Finding the biaxial strain in the (001) plane at which MnCoNiPd (Pmm2) reaches a target Fermi velocity

At which biaxial strain in the (001) plane does the Fermi velocity of MnCoNiPd (Pmm2) reach 2.799 ×10⁵ m/s, within 0.005 ×10⁵ m/s? We answer this with PBEsol calculations in GPAW. In this exercise, calculations are limited to 0, +1.5, +3 and +4.5 %.

The calculation at 0 % comes out at 2.598 ×10⁵ m/s. With +3 %, the next run gives 2.801 ×10⁵ m/s. This is the only direction left, because the first run used the last setting at one end of the range and its value was too low.

That meets the target of 2.799 ×10⁵ m/s within the tolerance, and the search ends. For exactly 2.799 ×10⁵ m/s, interpolating between the runs gives a setting of about +2.97 %.